For GeSnO2 (P4/nmm), the maximum zone-centre phonon frequency without LO shift depends on the biaxial strain in the (001) plane. The aim is to find the setting that gives 492 cm⁻¹ within a tolerance of 3 cm⁻¹, and rev-vdW-DF2 calculations in VASP are used for this. Calculations can be carried out at the following settings only: -3, -1.5, 0, +1.5 and +3 %.

The search is begun at 0 %, where 523 cm⁻¹ is found. The value exceeds the target, but one run does not show which way to go. A further run at -3 % is made, and 552 cm⁻¹ is obtained. From a linear estimate based on the last two results, the target should be reached near +3.2 %. The run is therefore made at +3 %, the closest setting available, and 493 cm⁻¹ is obtained. This value is accepted, as it lies within the tolerance of the target.

A summary of all runs is given in the following table, arranged in the order in which they were made.

\begin{tabular}{lr}
\hline
strain (\%) & max. phonon at Γ, no LO shift (cm⁻¹) \\
\hline
0 & 523 \\
-3 & 552 \\
3 & 493 \\
\hline
\end{tabular}